For BeTe (zinc blende), I look for the share of Te replaced by Se at which the mean nearest-neighbour distance comes to 2.2223 Å, within 0.0100 Å, using PBEsol in VASP. I can run the calculations at 0, 25, 50, 75 and 100 % and at no other settings.

I start at 75 % and get 2.2631 Å. The value is too high. With only one run I cannot tell the direction, so I try 25 % next and get 2.3291 Å. Wrong direction, so 100 %, on the other side, is next. It gives 2.2233 Å. This meets the target 2.2223 Å within the tolerance, so no further runs are needed.